### Searching films with (010) faces for a wanted ionisation energy

Question: which of these 13 films with (010) faces reaches an ionisation energy of 5.007 eV, within 0.080 eV? We answer it with LDA in GPAW 26.7.0, one candidate per run. The crystal structures were relaxed beforehand with another method, PBE. Here is the band gap for each candidate, taken from earlier calculations.

| candidate | crystal structure | film | band gap (eV) |
|---|---|---|---|
| Ge2Sn2Te3Se(010) | Cm | 10.8 Å | 0.6 |
| Zn3TeSeS(010) | Cm | 8.2 Å | 1.9 |
| Si2P2O(010) | Cmc2_1 | 6.4 Å | 1.0 |
| AlGa2As2P(010) | Imm2 | 6.0 Å | 0.4 |
| ZrHfO4(010) | P2_1/m | 3.6 Å | 3.6 |
| Zn2Hg3Te4Se(010) | Cm | 6.7 Å | 1.0 |
| AlH3(010) | Pnnm | 7.4 Å | 2.6 |
| ZrO2(010) | – | 10 Å, O at the surface | 3.0 |
| Ta2O5(010) | – | 13 Å, O at the surface | 0.9 |
| ZnCdHgTe3(010) | Imm2 | 4.6 Å | 1.5 |
| ScAlGaN3(010) | Imm2 | 6.6 Å | 1.8 |
| AlGa3AsP3(010) | Cm | 3.9 Å | 1.9 |
| ZnBe3TeSe2S(010) | Cm | 7.6 Å | 2.0 |

Among films with (010) faces, the ionisation energy is mostly higher where the band gap is larger. This is known from earlier results. We choose candidates with it in mind.

First we calculate AlH3(010). Its ionisation energy is 6.852 eV. The result is too high, so we go to a smaller band gap. The next candidate is Ge2Sn2Te3Se(010) (band gap 0.6 eV). We get 4.964 eV. The search ends here, after two runs. This is the crystal we looked for.